HSE06+D3 calculations with VASP locate the pressure giving SiS2 (P2_1/c) a minimum optical phonon frequency of 80.2 cm⁻¹ (tolerance 2.0 cm⁻¹). Calculations are available only at 0, 2, 4 and 8 GPa.

We begin at 2 GPa and obtain 87.6 cm⁻¹. Since the result is too high and a single run fixes no direction, 4 GPa is tried next and gives 94.1 cm⁻¹. A straight line through the last two runs reaches the target at about -0.3 GPa. The nearest available setting, 0 GPa, gives 76.1 cm⁻¹. The search ends without a match. The target of 80.2 cm⁻¹ falls between the results for 0 GPa and 2 GPa, adjacent settings, yet neither is within tolerance. The nearest is 0 GPa (76.1 cm⁻¹). Interpolating linearly, the target would be reached at about 0.7 GPa.

All runs described above are listed below in the order performed.

<table>
<tr><th>pressure (GPa)</th><th>min. optical phonon at Γ (cm⁻¹)</th></tr>
<tr><td>2</td><td>87.6</td></tr>
<tr><td>4</td><td>94.1</td></tr>
<tr><td>0</td><td>76.1</td></tr>
</table>